## Band gap of Si2SnC3 (Cm) as a function of biaxial strain in the (001) plane

Target: a band gap of 1.073 eV (tolerance 0.010 eV) for Si2SnC3 (Cm), adjusted through the biaxial strain in the (001) plane. Method: r2SCAN, the unnamed code. The calculations used crystal structures that had been relaxed with PBE. Within this data set, the setting takes the values -1.5, -0.75, 0, +0.75 and +1.5 % only.

The initial calculation at 0 % yields 1.212 eV. The value is too high. To determine the direction of change, a second run at +1.5 % was made, which gives 1.317 eV. A straight line through the last two runs reaches the target at about -1.99 %. The nearest available setting is -1.5 %, which gives 1.074 eV. The result agrees with the target of 1.073 eV within the tolerance, so no further runs were made.